Calculations with rigid-ion Morse, done in LAMMPS, are used to find the biaxial strain in the (010) plane at which the volume per atom of MgZn3O4 (Amm2) comes to 12.135 Å³, within a tolerance of 0.020 Å³. For reference, the available settings are -3.6, -2.4, -1.2 and 0 %, and no others.

The first run, at −2.4 %, gives 11.992 Å³. A value that is too low calls for a change of setting, and stretching a crystal usually gives it more volume. The next choice is −1.2 %, with a result of 12.127 Å³. That is close enough to the target of 12.135 Å³, and the search stops here.